## Finding the pressure that gives SiC (R3m) a chosen lattice parameter a

We ask at which pressure the lattice parameter a of SiC (R3m) reaches 3.0553 Å, within 0.0030 Å, and answer with PET-OMat-S+D3(BJ) calculations in UPET. We treat the settings as a discrete list: 0, 4, 8 and 16 GPa. A run at any value outside this list is not possible.

A first calculation at 0 GPa gives 3.0722 Å. The last value is too high, and pressure usually shortens the lattice parameters. So we step to 4 GPa, where the calculation returns 3.0547 Å.

That value lies close enough to the target, 3.0553 Å, and we stop after two runs. Interpolating between the runs, we would reach exactly 3.0553 Å at about 3.86 GPa.